Screening of crystals that contain tungsten for a target density of states near the Fermi level

The question addressed is which of 11 crystals that contain tungsten has a density of states near the Fermi level of 0.816 states/eV per atom, within 0.040 states/eV per atom. The density of states near the Fermi level is calculated one candidate at a time with WC in FLEUR. Prior to these calculations, all structures were relaxed with PBEsol. Known values of the mean atomic mass are available for every candidate, as listed here.

```
candidate        mean atomic mass (u)
AlCo4W (F-43m)                  74.43
WMoC2 (P-6m2)                   75.95
IrRu4W (Amm2)                  130.06
W2SiB (P-6m2)                  101.64
WO2 (P4_2/mnm)                  71.95
CoNiPtW (Pmmm)                 124.14
TaW2CN2 (P3m1)                  98.11
AlW (Cmmm)                     105.41
CoW5 (Cmmm)                    163.02
Zr2V2ReW (C2/m)                109.06
WMoGe (R3m)                    117.47
```

For crystals that contain tungsten, it is known from earlier results that a higher mean atomic mass mostly goes with a higher density of states near the Fermi level. Candidates are chosen with this in mind.

A first calculation was made for W2SiB, giving 0.586 states/eV per atom. Since the result was too low, WMoGe was chosen next for its higher mean atomic mass of 117.47 u. A value of 0.576 states/eV per atom was obtained. The result for WMoGe moved away from the target, against the rule of thumb, so the mean atomic mass is evidently not all that counts. The search was continued. To bring the result up, a candidate with a higher mean atomic mass is needed. The next calculation is for IrRu4W, with a mean atomic mass of 130.06 u, and gives 0.821 states/eV per atom. Since this crystal meets the target, it is taken as the result of the search, which required three runs.